**Finding the uniaxial strain along z that gives CsSnI3 (cubic perovskite) a chosen band gap**

The question here is which uniaxial strain along z sets the band gap of CsSnI3 (cubic perovskite) to 0.24 eV, within 0.01 eV, and we answer it with PBE calculations in the unnamed plane-wave code. Calculations are possible at -3, -2.4, -1.8, -1.2, -0.6 and 0 % and at no intermediate or further settings.

At 0 %, the first run yields 0.45 eV. A first result above the target at the outermost setting leaves only one direction open. The search therefore turns to −1.2 % and finds 0.37 eV. A straight line through the two latest results crosses the target near −3.15 %. We therefore calculate at −3 %, the nearest setting, and get 0.24 eV. The value falls within the tolerance, and the search concludes here.